There are 14 crystals that contain titanium to choose from. The target is a density of 4.38 g/cm³, with a tolerance of 0.20 g/cm³. The candidates are calculated one after another with AM05 in Quantum ESPRESSO 7.5.

Each candidate has a known mean atomic mass. These values are given below.

| candidate | mean atomic mass (u) |
|---|---|
| TiPdSi (half-Heusler) | 60.8 |
| TiInFeCo (F-43m) | 69.4 |
| Ba2TiPbO6 (Fm-3m) | 62.6 |
| Ti3CrMo2N6 (P-6) | 39.3 |
| Ti2C (CdI2 type) | 35.9 |
| HfTiO4 (P-42_1m) | 48.4 |
| TiWSi2Ge2 (F222) | 72.2 |
| TiAl2Ag (P-6m2) | 52.4 |
| HfTiN2 (P4/mmm) | 63.6 |
| Ti2N (CdI2 type) | 36.6 |
| TiO2 (rutile) | 26.6 |
| Ti5Si3 (P6_3/mcm) | 40.4 |
| TiSi2GeN4O2 (P1) | 26.5 |
| TiNbC2 (R-3m) | 41.2 |

The choice of candidate follows earlier results. For crystals that contain titanium, the mean atomic mass and the density mostly rise together. I started with TiWSi2Ge2. The calculation gives 8.41 g/cm³. This is too high. The next choice is Ti5Si3, which has a lower mean atomic mass of 40.4 u. Its result is 4.47 g/cm³. The result lies within the tolerance. This crystal is the answer, found after two runs.